### Data on GaN (wurtzite): isotopically pure lattice thermal conductivity at 300 K versus biaxial strain in the (0001) plane

At which biaxial strain in the (0001) plane does the isotopically pure lattice thermal conductivity at 300 K of GaN (wurtzite) come to 246.45 W/(m K), within 6.00 W/(m K)? The question was answered with PBEsol calculations carried out in VASP. Runs are available at 0, +0.8, +1.6 and +2.4 % and at no other settings, which means the setting in question can only be one of these.

At 0 %, the first value obtained is 290.06 W/(m K). With the first run placed at an extreme setting and its result too high, the remaining choices all lay on one side of it. The search therefore continued with +1.6 %, and the result there was 232.97 W/(m K). Because the target lies between the values found at 0 % and +1.6 %, the next setting is +0.8 %, where the result is 262.53 W/(m K). No available setting met the tolerance. The target 246.45 W/(m K) lies between the results for +0.8 % and +1.6 %, which are neighbours among the settings, but neither came close enough. The nearer of the two is +1.6 %, at 232.97 W/(m K), and a straight line between the two results reaches the target at about +1.24 %.